The question is which of 13 crystals that contain ruthenium has a density of 9.857 g/cm³, within 0.200 g/cm³. I calculated the density with r2SCAN in the unnamed plane-wave code, one candidate at a time.

For each candidate, the mean atomic mass is already available:

| candidate | structure | mean atomic mass (u) |
|---|---|---|
| Co2NiRuSi8 | Pmm2 | 41.86 |
| TiTaRu2 | P4/mmm | 107.74 |
| ZrNb2RuN4 | P-6m2 | 54.27 |
| Al6PtRu5 | C2/m | 71.86 |
| Ru9Mo | P-6m2 | 100.56 |
| VRu3 | P6_3/mmc | 88.54 |
| AlAgPtRu | F-43m | 107.75 |
| Al2CuRu | P4/mmm | 54.64 |
| AlRu3 | Pm-3n | 82.55 |
| RhRu | P-3m1 | 101.99 |
| NiRuSi | half-Heusler | 62.62 |
| Al3NiRu2 | P-3m1 | 56.96 |
| Al3NiCuRu | P3m1 | 50.71 |

Looking at earlier results for crystals that contain ruthenium, those with a higher mean atomic mass tend to have a higher density. I used that to pick candidates.

1. The first candidate is VRu3, and its density comes out at 10.951 g/cm³.
2. Since the result is above the target, I picked a crystal with a lower mean atomic mass, AlRu3 with 82.55 u, and got 9.881 g/cm³.

It's within the tolerance, so this is the one. Total: two runs.